This entry records a search over share of Al replaced by Ga for SrAl4 (I4/mmm). The target is a formation energy of -0.236 eV/atom, within 0.009 eV/atom, and each run is a PBE calculation in VASP. The available runs cover 0, 25, 50, 75 and 100 % and nothing in between.

The first run, at 50 %, gives -0.370 eV/atom. Since the result is too low and one point gives no direction, I add a run at 25 %. It gives -0.270 eV/atom. I go further in the same direction, to 0 %, and obtain -0.232 eV/atom. This result meets the target within the tolerance, and three runs were enough.